The aim is to determine the biaxial strain in the (010) plane for which MnCdSe2 (C2/m) attains an in-plane stress of 1.17 GPa, within a tolerance of 0.10 GPa. The calculations are carried out in Quantum ESPRESSO with PBEsol. Calculations are available only at the following settings: -1, -0.5, +0.5 and +1 %.

Starting at +0.5 %, the value obtained is 0.58 GPa. So far the result is too low. It is known that more stretching needs more tensile stress. The search therefore moves to +1 %, which yields 1.13 GPa. The result is within the tolerance, so no further run is needed. In total, two runs were made.